For MgI2 (CdI2 type), we seek the share of I replaced by Cl that yields a volume per atom of 23.54 Å³ to within 0.60 Å³, by means of r2SCAN+D3(BJ) calculations in VASP. Runs are available exclusively at 0, 16.7, 83.3 and 100 %, and no intermediate settings were examined.

Starting at 83.3 %, we obtain 24.75 Å³. This exceeds the target, and a single run does not indicate the direction of change, so a second run is performed at 16.7 %, giving 32.77 Å³. A linear estimate from the two latest runs gives approximately 93 %. Running at the nearest available setting, 100 %, yields 21.77 Å³. The search terminates without success. The settings 83.3 % and 100 %, which are neighbours in the available range, bracket 23.54 Å³ without either meeting the tolerance. Of these, 83.3 % comes closest, with 24.75 Å³, and linear interpolation suggests approximately 90 %.